Sought is the crystal among 12 crystals of three elements with a minimum direct gap of 8.028 eV, within 0.300 eV. The minimum direct gap is calculated one candidate at a time with G0W0@PBE in VASP 6.6.1. Relaxation of the crystal structures had been carried out with PBEsol in advance.

Known values of the mean atomic mass for all candidates are as follows.

\begin{tabular}{lr}
\hline
candidate & mean atomic mass (u) \\
\hline
K2HF (P4/mmm) & 24.6 \\
HfTiO4 (Pnc2) & 48.4 \\
TiOsTe (half-Heusler) & 121.9 \\
HfSi3O8 (P2/m) & 32.6 \\
BeSO4 (I-4) & 17.5 \\
ScAl3O6 (R3) & 22.2 \\
YAgO2 (P6\_3/mmc) & 57.2 \\
ScInN2 (P-4m2) & 46.9 \\
Ga2SeS (Pmn2\_1) & 62.6 \\
NaLi2Sb (Heusler) & 39.7 \\
Sr2FeH6 (Fm-3m) & 26.3 \\
K2PtC2 (P-3m1) & 59.5 \\
\hline
\end{tabular}

The choice is guided by a trend seen in earlier results for crystals of three elements: as the mean atomic mass rises, the minimum direct gap mostly falls.

For BeSO4, the first candidate, the minimum direct gap comes out as 10.503 eV. The result is too high. ScInN2, whose mean atomic mass is higher at 46.9 u, follows and gives 2.750 eV. A linear estimate from the last two results places the target near a mean atomic mass of 26.9 u. The closest remaining candidate, Sr2FeH6 at 26.3 u, yields 2.498 eV. The result for Sr2FeH6 moved away from the target, against the rule of thumb, so the mean atomic mass is not all that counts. The search is continued. Since the value is too low, ScAl3O6 is calculated next for its lower mean atomic mass of 22.2 u. The result is 7.958 eV. This matches 8.028 eV within the tolerance, so the search is concluded with this crystal.